### The density of AgI (wurtzite) and the share of Ag replaced by Li needed to hit the target

The question was what share of Ag replaced by Li brings the density of AgI (wurtzite) to 4.36 g/cm³, give or take 0.10 g/cm³. I searched for the answer with PBEsol in VASP. Runs are possible only at 0, 16.7, 66.7, 83.3 and 100 %.

I started at 0 % and got 5.82 g/cm³. The value from my first run was too high, and that run had used the last setting available in that direction. That left one side only, so I tried 66.7 % and got 4.31 g/cm³. This is close enough to 4.36 g/cm³, and the search ended with that run.